The task was to find a crystal with a maximum zone-centre phonon frequency without LO shift of 283.29 cm⁻¹, within 10.00 cm⁻¹, among 12 crystals that contain zinc. Calculations used SevenNet-l3i5 in SevenNet, one crystal after another. The table shows the bulk modulus of the candidates, as found in earlier calculations.

```
candidate	bulk modulus (GPa)
ZnCdSn2O6 (R3)	129.9
Zn2Pb2Se3S (Pm)	41.4
Zn4HgTeSe4 (Imm2)	50.8
Mg3ZnSe4 (Cm)	46.8
ZnGeN2 (R3m)	157.0
Zn4Te2SeS (Cm)	53.2
Sr3ZnFe2O6 (P4/mmm)	94.5
MgZnCd2S4 (P3m1)	55.9
Zn3CdO4 (Amm2)	108.1
RbKZn2F6 (P4/mmm)	70.2
MgZn2CdO4 (Pm)	114.0
Mg2ZnCdO4 (R3m)	150.2
```

Earlier results for crystals that contain zinc showed a pattern. Those with a higher bulk modulus mostly had a higher maximum zone-centre phonon frequency without LO shift. This guided the choice.

1. The first candidate was ZnCdSn2O6. Its maximum zone-centre phonon frequency without LO shift came out as 580.71 cm⁻¹.
2. That was too high. So a crystal with a lower bulk modulus came next: MgZnCd2S4, with 55.9 GPa. It gave 345.37 cm⁻¹.
3. The result was above the target. We chose Zn2Pb2Se3S, whose bulk modulus was lower at 41.4 GPa. It gave 267.93 cm⁻¹.
4. We drew a straight line through the last two results. It reached the target at a bulk modulus of about 44.3 GPa. The closest remaining candidate was Mg3ZnSe4 (46.8 GPa). It gave 299.36 cm⁻¹.

The search ended without a match. The results so far and the search rule put the wanted bulk modulus between 41.4 GPa and 46.8 GPa. No untried candidate lay in that range. The closest result was that of Zn2Pb2Se3S, at 267.93 cm⁻¹.